Using LDA in SIESTA, we searched for the biaxial strain in the (0001) plane at which NbWTeSe3 (P3m1) has a density of states near the Fermi level of 0.78 states/eV per atom, within 0.02 states/eV per atom. The crystal structures had been relaxed beforehand with PBE+D3(BJ). Only -3, -1.5, 0, +1.5 and +3 % are available as settings for the runs.

The first run, at +1.5 %, gives 0.60 states/eV per atom. Too low. The next run, at 0 %, shows which way to go: it gives 0.68 states/eV per atom. The linear estimate is -1.9 %. The nearest setting we can use is -1.5 %. It gives 0.79 states/eV per atom. The target was 0.78 states/eV per atom, and this result is within the tolerance. The search ended after three runs.